Among 10 crystals of space group I-42m, we seek a minimum direct gap of 1.534 eV, allowing a deviation of 0.100 eV. Calculations with PBEsol in VASP 6.6.1 proceed one candidate at a time.

The starting point is the volume per atom of each candidate, which earlier calculations supply as follows.

```
candidate   volume per atom (Å³)
Zn2AgBO4                  10.371
LaYGa2O6                  11.253
AlGa2InAs4                24.040
AlCd2AuTe4                31.783
KYSn2O6                   12.788
Si7Sn                     21.540
Cs2GaInSe4                31.285
KScTi2O6                  10.897
LiGa2AgS4                 20.138
K3VO4                     19.912
```

The choice of the next candidate follows a trend seen in earlier results for crystals of space group I-42m: a larger volume per atom mostly comes with a smaller minimum direct gap. The search starts with Si7Sn. Its minimum direct gap is 0.504 eV. Since the result falls short of the target, the next candidate has a smaller volume per atom. We take KYSn2O6 (12.788 Å³) and find 1.681 eV. This result is too high, so we turn to a crystal with a larger volume per atom: K3VO4, whose volume per atom is 19.912 Å³. It gives 3.766 eV. Against the rule of thumb, the result for K3VO4 moves away from the target. The volume per atom is thus only part of the picture, and we go on. Since the result exceeds the target, the next candidate has a larger volume per atom. We take LiGa2AgS4 (20.138 Å³) and find 1.469 eV. With this crystal the search reaches its goal. It takes four runs in all.